Target: a volume per atom of 34.08 Å³ for Hg4Te3Se (R3m), within 0.01 Å³, to be reached by adjusting the strain along [0001] under uniaxial stress. Runs use MACE-MPA-0+D3(BJ) in MACE 0.3.16. Calculations are available at -0.5, 0, +0.5 and +1 % and at no other settings.

Starting at 0 %: 33.98 Å³. Stretching a crystal usually gives it more volume. With the current value too low, that points to +0.5 %, which gives 34.06 Å³. The last step went the right way but not far enough, so the next run is at +1 %, further on. It gives 34.13 Å³. Search ends without a match. 34.08 Å³ lies between the results of the neighbours +0.5 % and +1 %, yet both miss the tolerance. +0.5 % comes closest at 34.06 Å³, and linear interpolation puts the target near +0.64 %.